### Finding the biaxial strain in the (10-10) plane at which CoPd (R-3m) reaches a target density

Which biaxial strain in the (10-10) plane gives CoPd (R-3m) a density of 10.53 g/cm³? We accept results within 0.02 g/cm³. The calculations use Quantum ESPRESSO 7.5 with PBEsol. We can only run the calculation at -1.5, -0.75, 0, +0.75 and +1.5 %. No other settings are available.

The first setting is 0 %. It gives 10.71 g/cm³. From physics we know that stretching a crystal usually lowers its density. The current value is too high, so we move to +1.5 %. The result is 10.52 g/cm³. The result lies within the tolerance of the target value. We stop.